The question was which strain along [11-20] under uniaxial stress brings the density of HfTiCN (R3m) to 9.540 g/cm³, give or take 0.006 g/cm³. I answered it with PBE runs in CP2K 2026.2. The calculations can only be done at -1, -0.5, 0, +0.5 and +1 %, so those are the values to pick from.

The starting point was 0 %, which gave 9.501 g/cm³. So far the value is too low. Since stretching a crystal usually lowers its density, the next setting should be −0.5 %. It gives 9.530 g/cm³. Still short of the target, though the direction was right. I tried −1 % next. The result was 9.558 g/cm³. I could not reach 9.540 g/cm³. The neighbouring settings −1 % and −0.5 % bracket it, but both results are outside the tolerance. −0.5 % is closest, with 9.530 g/cm³. A straight line between them crosses the target near −0.68 %.